**Finding a chosen minimum direct gap in one of the crystals of space group P3_221**

Candidates: 12 crystals of space group P3_221. Wanted: a minimum direct gap of 4.57 eV, tolerance 0.20 eV. The minimum direct gap is computed candidate by candidate with HSE06@PBE in GPAW. Structures come from an earlier relaxation with PBEsol. The table lists the mean atomic mass of all candidates, known beforehand.

| candidate | mean atomic mass (u) |
|---|---|
| SiSe2 | 62.01 |
| HfO2 | 70.16 |
| CO2 | 14.67 |
| AlSbO4 | 35.46 |
| SiO2 | 20.03 |
| AlAsO4 | 27.65 |
| AlBiO4 | 49.99 |
| SiS2 | 30.74 |
| AlNO4 | 17.50 |
| HgTe | 164.09 |
| AlPO4 | 20.33 |
| SnO2 | 50.24 |

Earlier results for crystals of space group P3_221 show a trend. Those with a higher mean atomic mass mostly have a smaller minimum direct gap. This guides the choice of the next candidate.

Starting candidate: AlAsO4, with 6.07 eV.

Too high. So the next pick has a higher mean atomic mass. SnO2, with 50.24 u, gives 3.29 eV.

Linear estimate: mean atomic mass about 39.84 u. Closest left: AlSbO4, at 35.46 u. Value: 4.56 eV.

The target was 4.57 eV. This crystal meets it. No further candidates are needed.